Searching over the pressure for a wanted density in CaO (rock salt)

The aim is to find the pressure at which CaO (rock salt) has a density of 3.68 g/cm³, to within 0.02 g/cm³. The runs use r2SCAN in the unnamed plane-wave code. Only a fixed set of settings can be run here: 0, 4, 8 and 12 GPa.

A first run at 0 GPa comes out at 3.38 g/cm³. So far the result is too low. We know that pressure raises the density. That points to 8 GPa, which gives 3.59 g/cm³. The last two runs, joined by a straight line, point to about 11.4 GPa. So the next run is at 12 GPa, the nearest setting available, and it gives 3.68 g/cm³. Close enough to the target of 3.68 g/cm³. The search ends after three runs.